## Finding the share of Al replaced by Pb at which Al4AsP3 (Amm2) reaches a target lattice parameter b

Calculations at the LDA level in VASP were used to locate the share of Al replaced by Pb at which Al4AsP3 (Amm2) attains a lattice parameter b of 7.7598 Å, to within 0.0300 Å. Runs can be carried out only at 0, 6.25, 12.5 and 25 %, with no intermediate settings.

The search starts at 6.25 % with a result of 7.8340 Å. As the value exceeds the target and one run alone gives no indication of direction, we tried 25 % next and obtained 8.2801 Å. The direction proved wrong, so we continued at 0 %, on the opposite side, where the result is 7.7688 Å. The value is within the tolerance, which ends the search.